The question addressed here is at which biaxial strain in the (100) plane the mean nearest-neighbour distance of CsPbIBr2 (P4/mmm) comes to 3.2089 Å, allowing a deviation of 0.0020 Å. Calculations with PBEsol, run in VASP 6.6.1, are used to answer it. Because runs are possible only at -0.8, 0, +0.8 and +1.6 %, any setting outside this list lies beyond what the data set can address.

The search begins at 0 %, where the result is 3.2242 Å. The result up to here was too high. Given that stretching a crystal usually moves its atoms apart, the appropriate next setting was -0.8 %, and it gave 3.2084 Å.

As this lies within the tolerance of the target, the search ended at this point. Between the runs, exactly 3.2089 Å would correspond to about -0.775 %, as estimated by interpolation.